Which of the crystals that contain hydrogen has the wanted basal-plane thermal expansion coefficient at 300 K

The task is to find, among 13 crystals that contain hydrogen, one whose basal-plane thermal expansion coefficient at 300 K is 15.1 ×10⁻⁶/K to within 0.7 ×10⁻⁶/K. Each candidate is calculated separately with PBEsol in VASP 6.6.1. For each candidate the shear modulus is already known from earlier calculations:

```
candidate  structure  shear modulus (GPa)
BaHI          P4/nmm                 17.2
Ag2H       CdI2 type                 21.8
BaGaGeH         P3m1                 39.0
SrGaGeH         P3m1                 42.5
NaHF2           R-3m                 10.7
CaGaSnH         P3m1                 33.0
BaGaSiH         P3m1                 42.3
AlH3            R-3c                 47.8
BaAlSiH         P3m1                 41.4
CaGaSiH         P3m1                 45.4
SrAlSiH         P3m1                 43.3
SrGaSiH         P3m1                 45.2
SrGaSnH         P3m1                 33.8
```

For crystals that contain hydrogen, earlier results show that shear modulus and basal-plane thermal expansion coefficient at 300 K mostly move in opposite directions: a higher shear modulus usually means a smaller basal-plane thermal expansion coefficient at 300 K. The choice follows from this.

1. The search starts with NaHF2, which gives 41.8 ×10⁻⁶/K.
2. To bring the value down, we pick a crystal whose shear modulus is higher: SrAlSiH, at 43.3 GPa. The result is 7.1 ×10⁻⁶/K.
3. A linear estimate based on the last two results points to a shear modulus of about 35.8 GPa. We take SrGaSnH, whose shear modulus of 33.8 GPa is closest among those left, and get 12.2 ×10⁻⁶/K.
4. Too low. A lower shear modulus should help, so the next candidate is CaGaSnH, with a shear modulus of 33.0 GPa. It gives 14.8 ×10⁻⁶/K.

No further crystals need to be checked, since this one is within the tolerance of the target.